Which of the crystals of space group Imm2 has the wanted effective electron mass

We now ask which of 11 crystals of space group Imm2 has an effective electron mass of 0.43 mₑ, within 0.05 mₑ. The effective electron mass is calculated with GLLB-SC in GPAW, one candidate at a time. The crystal structures used here had been relaxed beforehand with PBEsol.

From earlier calculations, the band gap of each candidate is already known. The values are listed below.

```
candidate	band gap (eV)
Cd3Te2S	1.3
AlIn2AsP2	2.1
CaHfAl2O6	7.2
Mg3Te2Se	4.2
ZnCd4Se2S3	1.8
P3N5	4.9
Si4GeSn	0.6
YScGaN3	2.6
Zn5TeSe2S2	1.7
ZnSiO3	4.6
ZrHfTi2O8	4.6
```

The choice is guided by what earlier results show for crystals of space group Imm2. Within this group, a larger band gap mostly comes with a larger effective electron mass.

1. We begin with Cd3Te2S, which gives 0.11 mₑ.
2. We are below the target, and a crystal with a larger band gap comes next: YScGaN3, at 2.6 eV. Its result is 0.43 mₑ.

This crystal is the one we were looking for, so the search ends here.